Searching films with (100) faces for a target band gap

We search 11 films with (100) faces for one with a band gap of 1.0 eV, within 0.1 eV. Each candidate is calculated in turn with PBE in VASP.

For each candidate the mean nearest-neighbour distance is already known from earlier calculations:

```
candidate	crystal structure	film	mean nearest-neighbour distance (Å)
Cu2Pd5(100)	C2/m	10.9 Å	2.63
CuAs2(100)	Pnnm	9.5 Å	2.40
Co4Ir(100)	C2/m	10.9 Å	2.46
KLaTi2O6(100)	I-42m	11.1 Å	2.01
ZrSiO4(100)	I-4m2	7.5 Å	1.81
TaNbTeC(100)	Imm2	6.4 Å	2.19
Pb5SeS4(100)	C2/m	12.3 Å	2.80
CaMg(100)	Cmmm	5.9 Å	3.34
BeO(100)	P4_2/mnm	4.6 Å	1.55
CaMg2Sn2S5(100)	I4/mmm	8.0 Å	2.59
Al3AsP2(100)	Pmn2_1	5.9 Å	2.37
```

For films with (100) faces, earlier results suggest that as the mean nearest-neighbour distance rises, the band gap tends to fall. That helps in choosing which candidate to try.

1. The first candidate is BeO(100), and its band gap comes out as 5.4 eV.
2. Too high, so we pick a larger mean nearest-neighbour distance. For Pb5SeS4(100), with 2.80 Å, we get 1.0 eV.

This crystal is the one we were looking for.